Calculations with LDA in the unnamed code, one candidate at a time, are to find which of 9 films that contain germanium has a work function of 5.001 eV within 0.050 eV. The table below lists the mean nearest-neighbour distance of every candidate, taken from earlier calculations.

<table>
<tr><th>candidate</th><th>crystal structure</th><th>film</th><th>mean nearest-neighbour distance (Å)</th></tr>
<tr><td>NiPdGe2(010)</td><td>Pmc2_1</td><td>11.9 Å</td><td>2.3714</td></tr>
<tr><td>LaCo2Ge(11-20)</td><td>R-3m</td><td>6.1 Å</td><td>2.3452</td></tr>
<tr><td>Si2Ge3C(100)</td><td>Imm2</td><td>5.5 Å</td><td>2.0443</td></tr>
<tr><td>TaGeC2(10-10)</td><td>P6_3mc</td><td>14.1 Å</td><td>1.9742</td></tr>
<tr><td>SiGe2C(11-20)</td><td>R3m</td><td>7.1 Å</td><td>1.9935</td></tr>
<tr><td>TaGeAs(0001)</td><td>–</td><td>9 Å, As at the surface</td><td>2.6130</td></tr>
<tr><td>TaSiGe(0001)</td><td>–</td><td>9 Å, Si at the surface</td><td>2.5305</td></tr>
<tr><td>CaLaGe2(001)</td><td>–</td><td>8 Å, La at the surface</td><td>2.7872</td></tr>
<tr><td>CaScGe2(001)</td><td>–</td><td>8 Å, Sc at the surface</td><td>2.7042</td></tr>
</table>

For films that contain germanium, earlier results show that a larger mean nearest-neighbour distance mostly goes with a smaller work function, and this guides the choice.

1. Starting with SiGe2C(11-20), the result is 4.648 eV.
2. Since the result is too low, TaGeC2(10-10) is taken next, with its smaller mean nearest-neighbour distance of 1.9742 Å. It gives 4.997 eV.

The crystal sought is thus found, its value meeting the target of 5.001 eV within the tolerance.